The task is to find the shear strain between [11-20] and [1-100] at which BN (P6_3/mmc) has a minimum direct gap of 4.42 eV, within 0.01 eV. The runs use rev-vdW-DF2 in VASP. Only the following settings are available: 0, +2.25, +4.5 and +6.75 %.

The first run is at 0 %. It gives 4.56 eV. A value that is too high at an end setting leaves one direction open. The search takes that direction. +4.5 % gives 4.42 eV. The target was 4.42 eV. This result is within the tolerance, so the search ends.